## Adjusting pressure to reach a target maximum zone-centre phonon frequency without LO shift in ScN (rock salt)

Target: a maximum zone-centre phonon frequency without LO shift of 311.08 cm⁻¹ for ScN (rock salt), within 1.00 cm⁻¹. Setting varied: pressure. Method: PBEsol in VASP. Keep in mind that the calculations are available at 0, 1.5, 3 and 6 GPa and at no other settings.

The first run, at 0 GPa, gives 304.42 cm⁻¹. We began at the edge of the range of settings, and the value fell short. The search can only continue on the remaining side, and the next candidate is 1.5 GPa, giving 311.12 cm⁻¹. That meets the target within the tolerance, which ends the search after two runs.